### Matching a target change in volume per atom within beryllium-doped crystals

Among 9 beryllium-doped crystals, the aim is to find one whose change in volume per atom is -1.1 %, within 0.1 %. Each candidate is calculated in turn with PET-OMAD-S using UPET.

The table below lists the distance to the site's neighbours of every candidate, taken from earlier calculations.

| candidate | crystal structure | defect | mean distance to neighbours (Å) |
|---|---|---|---|
| LiZrAlPd | F-43m | Be-doped, cell of 32 atoms | 2.67 |
| AlBAs2 | P3m1 | Be-doped, cell of 36 atoms | 2.21 |
| Al3SbAs2 | Imm2 | Be-doped, cell of 30 atoms | 2.33 |
| Al4BSbAs4 | Cm | Be-doped, cell of 30 atoms | 2.36 |
| Ru | hcp | Be-doped, cell of 36 atoms | 2.65 |
| MgGeAs2 | I-42d | Be-doped, cell of 40 atoms | 2.32 |
| GaAs | zinc blende | Be-doped, cell of 32 atoms | 2.27 |
| Ge | diamond | Be-doped, cell of 32 atoms | 2.23 |
| Pt | fcc | Be-doped, cell of 36 atoms | 2.70 |

For beryllium-doped crystals, earlier results suggest that the change in volume per atom is mostly larger where the distance to the site's neighbours is larger. The choice of candidates follows this trend.

First, Be-doped LiZrAlPd is calculated. Its change in volume per atom is -0.5 %.

The result is above the target. The next candidate, Be-doped Al4BSbAs4, has a smaller distance to the site's neighbours of 2.36 Å and gives -2.1 %.

The value falls short of the target. Next is Be-doped Ru, which has a larger distance to the site's neighbours (2.65 Å), and it gives -0.6 %.

The search ended without a match. Judging by the results so far and the rule that guided the search, the wanted crystal should have a distance to the site's neighbours between 2.36 Å and 2.65 Å, but none of the untried candidates falls in that range. The closest result was that of Be-doped Ru, at -0.6 %.